### The biaxial strain in the (010) plane at which SiGeN2O (Cc) reaches a target band gap

For SiGeN2O (Cc), we search for the biaxial strain in the (010) plane that gives a band gap of 3.292 eV within 0.040 eV. The calculations use PBEsol in VASP 6.6.1. Only the settings -3, -1.5, 0, +1.5 and +3 % are open to calculation.

We start at 0 % and obtain 3.829 eV. To find the direction from a value that is too high, we add a run at +1.5 %, which yields 3.564 eV. Drawing a straight line through the last two results, we expect the target at about +3.0 %. The nearest setting, +3 %, yields 3.267 eV. The value falls within the tolerance, and the search concludes here.